Crystals of space group P2/c: identification of a crystal with a specified formation energy

Calculations with PBEsol in VASP were performed for one candidate at a time, to identify which of 9 crystals of space group P2/c has a formation energy of -0.574 eV/atom within 0.100 eV/atom.

The volume per atom of each candidate, taken from earlier calculations, is listed below.

\begin{tabular}{lr}
\hline
candidate & volume per atom (Å³) \\
\hline
HfTiSi4 & 14.81 \\
LiAuTe4 & 27.40 \\
Si4SnC & 17.77 \\
Mg2ZnSn2 & 23.31 \\
CsKPtC2 & 25.78 \\
FeNiB2 & 7.75 \\
YNbO4 & 12.01 \\
TiTaSi4 & 14.04 \\
LaTaO4 & 13.56 \\
\hline
\end{tabular}

Within crystals of space group P2/c, earlier results link a larger volume per atom to a higher formation energy in most cases. The candidates were chosen on this basis.

Starting with Si4SnC, the formation energy comes out as 0.252 eV/atom.

To lower the result, a candidate with a smaller volume per atom was selected: LaTaO4, with 13.56 Å³. It gives -3.335 eV/atom.

Connecting the last two results by a straight line gives a volume per atom of about 16.80 Å³ for the target. The next candidate, HfTiSi4 (14.81 Å³), gives -0.624 eV/atom.

This crystal is the one sought, and the search ends after three runs.